### Setting the biaxial strain in the (0001) plane to match a wanted density for SiO2 (P3_121)

The question here is at which biaxial strain in the (0001) plane the density of SiO2 (P3_121) reaches 2.650 g/cm³, within 0.007 g/cm³. We answer it with MS2 calculations in VASP. The set of settings that can be run is fixed to -3, -2, -1 and 0 %.

We start at 0 % and get 2.599 g/cm³. The current result is too low. It is known that stretching a crystal usually lowers its density, so the search continues with -2 %. This gives 2.695 g/cm³.

Going by a straight line through the two latest results, the target should be at roughly -1.1 %. So we take -1 %, the nearest available, and obtain 2.646 g/cm³. The result falls within the tolerance, which completes the search.